The task: find one of 12 crystals of space group Pm that contain carbon whose formation energy is -0.3821 eV/atom, within 0.0800 eV/atom. We calculate candidates one by one with PET-OMat-S in UPET 0.3.1.

Earlier work gives us the mean nearest-neighbour distance for all candidates. The table collects them.

\begin{tabular}{lr}
\hline
candidate & mean nearest-neighbour distance (Å) \\
\hline
HfTi5C3N3 & 2.144 \\
ZrHf2BCN & 2.319 \\
Si3Pb5C4 & 2.087 \\
Si3Sn5C4 & 2.046 \\
Si3Ge5C4 & 1.944 \\
Nb2W3C2N3 & 2.207 \\
Zr3Hf3C2N4 & 2.281 \\
ScNi6TeC2S & 2.014 \\
Ta7NbC2N2 & 2.181 \\
ZrHfCN & 2.286 \\
TiTa2Nb3C6 & 2.213 \\
TaNb2W5C6 & 2.164 \\
\hline
\end{tabular}

For crystals of space group Pm that contain carbon, earlier results link the two properties: when the mean nearest-neighbour distance is larger, the formation energy is mostly lower. We choose candidates with this in mind. The search begins with Zr3Hf3C2N4, at a formation energy of -1.5727 eV/atom. Too low. Si3Pb5C4 has a smaller mean nearest-neighbour distance, 2.087 Å. Its result is 0.8296 eV/atom. The last two results give a linear estimate: a mean nearest-neighbour distance of about 2.185 Å. We take Ta7NbC2N2, at 2.181 Å, as the nearest remaining candidate. It gives -0.7440 eV/atom. The linear estimate gives a mean nearest-neighbour distance of about 2.159 Å. Of the crystals left, TaNb2W5C6 lies nearest, at 2.164 Å. We get -0.1781 eV/atom. Compare the remaining candidates with the range from 2.164 Å to 2.181 Å. The results so far and the search rule put the wanted mean nearest-neighbour distance inside this range. No untried candidate lies inside it. The search therefore ends without a result. Of the crystals computed, TaNb2W5C6 gives the closest value, -0.1781 eV/atom.